Task: among 9 films with (100) faces, find one with an electron affinity of 5.0 eV, within 0.1 eV. The electron affinity is calculated one candidate at a time with PBEsol in GPAW 26.7.0. The band gap of every candidate is known from earlier calculations and listed below.

| candidate | crystal structure | film | band gap (eV) |
|---|---|---|---|
| Te5Se(100) | C2 | 5.9 Å | 0.4 |
| KLaTiO4(100) | P4/nmm | 7.6 Å | 2.9 |
| Si2Ge3Sn(100) | I-4m2 | 6.1 Å, H-capped | 1.0 |
| Sn3PbO8(100) | Cmmm | 10.2 Å | 0.6 |
| MgGeO3(100) | Pnma | 7.7 Å | 2.0 |
| GeO2(100) | P4_32_12 | 10.0 Å | 3.1 |
| ZrO2(100) | P2_1/c | 15.2 Å | 3.4 |
| AlGaInSb3(100) | Imm2 | 11.1 Å | 0.5 |
| SrBrF(100) | P4/nmm | 6.3 Å | 3.9 |

Among films with (100) faces, those with a larger band gap mostly have a smaller electron affinity, according to earlier results. The choice follows that. A first run on Si2Ge3Sn(100) returns an electron affinity of 3.5 eV. To bring the value up, the next candidate has a smaller band gap: Te5Se(100) (0.4 eV). It returns 5.0 eV. That matches 5.0 eV within the tolerance, so this is the crystal.